The task is to determine the strain along [110] under uniaxial stress that brings the minimum direct gap of HfO2 (rutile) to 3.690 eV within 0.007 eV. All runs use LDA in FLEUR MaX-R8.1. The geometries used here come from an earlier relaxation with PBEsol. The set of permitted settings is 0, +1, +2 and +3 %. Runs outside this set are not possible.

The first run, at 0 %, gives 3.783 eV. The first run used an end setting of the range and the result was too high. Only settings on one side remain. The next run uses +2 %, which gives 3.710 eV. A straight line through the last two runs reaches the target at about +2.5 %. The nearest available setting is +3 %, which gives 3.676 eV. The results for the adjacent settings +2 % and +3 % enclose 3.690 eV, yet each lies outside the tolerance. The closest result belongs to +3 % and amounts to 3.676 eV. Joining the two results by a straight line gives an estimate of about +2.6 % for the target.